## Screening crystals that contain germanium for a target band gap

The workflow calculates the band gap of 11 crystals that contain germanium, one at a time. It stops when a result lies within 0.10 eV of 1.50 eV. The calculations use r2SCAN in the unnamed plane-wave code. Structure relaxation was done in a separate step with r2SCAN+rVV10.

The table below gives the known mean atomic mass of each candidate.

```
candidate	structure	mean atomic mass (u)
GePS3	Pc	39.96
Ge4TeSe2S	Cm	76.02
Ga3GeBiTe7	P3m1	115.33
HfTi2GeO8	Pmm2	39.57
Ga2GeSb2Te7	P3m1	112.40
Ge2Sb2Te5	P-3m1	114.09
Ga2GeSb2Se7	P3m1	84.03
GeSn3C2	P3m1	75.46
GeS	Pnma	52.34
Si4Ge5Pb2C	P3m1	75.16
HfGeSn2O8	Pmm2	51.38
```

Earlier results for crystals that contain germanium show that those with a higher mean atomic mass mostly have a smaller band gap. This guides the choice of candidates.

1. The search starts with Ga3GeBiTe7. The result is 0.00 eV.
2. This result is too low. The next candidate therefore has a lower mean atomic mass. It is Si4Ge5Pb2C, with a mean atomic mass of 75.16 u. Its result is 0.00 eV.
3. The value falls short of the target. A crystal with a lower mean atomic mass is chosen next: HfTi2GeO8, at 39.57 u. It gives 2.83 eV.
4. Fitting a straight line to the last two results gives a mean atomic mass of about 56.30 u. Of the candidates left, GeS is closest, with 52.34 u. It yields 1.31 eV.
5. A linear estimate from the last two results points to a mean atomic mass of about 50.74 u. The closest remaining candidate is HfGeSn2O8, with 51.38 u. Its result is 1.54 eV.

This is the crystal the search was looking for. It was found after five runs.